Search for a target band gap among crystals of space group P-4m2 that contain oxygen

The aim is to identify, among 10 crystals of space group P-4m2 that contain oxygen, a crystal whose band gap is 1.935 eV to within 0.100 eV. Candidates are calculated one after another with optB88-vdW using SIESTA.

Earlier calculations give the following values of volume per atom for the candidates.

```
candidate  volume per atom (Å³)
HfTiO4                    10.63
YNbO4                     11.68
CaZnO2                    13.30
NbAlO4                    10.09
NbGaO4                    10.60
Mn3SnO                    14.50
MgZnO2                    12.25
HfSnO4                    11.74
ZrHfO4                    11.39
ZrHf3O8                   11.33
```

In earlier results for crystals of space group P-4m2 that contain oxygen, the band gap was mostly smaller when the volume per atom was larger. This tendency is used to select among the candidates.

Calculated first, Mn3SnO has a band gap of 0.000 eV.

Since the result is below target, MgZnO2 is chosen for its smaller volume per atom of 12.25 Å³. It gives 2.056 eV.

To bring the result down, a crystal with a larger volume per atom is chosen, namely CaZnO2 at 13.30 Å³, and it yields 1.318 eV.

The search ended without a match. Taken together, the results so far and the search rule place the wanted crystal at a volume per atom between 12.25 Å³ and 13.30 Å³, but none of the untried candidates falls in that range. The closest result was that of MgZnO2, at 2.056 eV.